Problem: at which biaxial strain in the (001) plane does the minimum direct gap of ZrHfTi2S8 (Cmm2) reach 0.288 eV, to within 0.004 eV? We answer this with GFN1-xTB calculations in tblite. Keep in mind that calculations are available only at -1, 0, +1 and +2 %, so the answer has to be one of these settings.

At +1 %, the first calculation yields 0.349 eV.

Too high. To learn which direction helps, we make a second run at -1 % and obtain 0.289 eV. This meets the target of 0.288 eV within the tolerance, so no further runs are needed.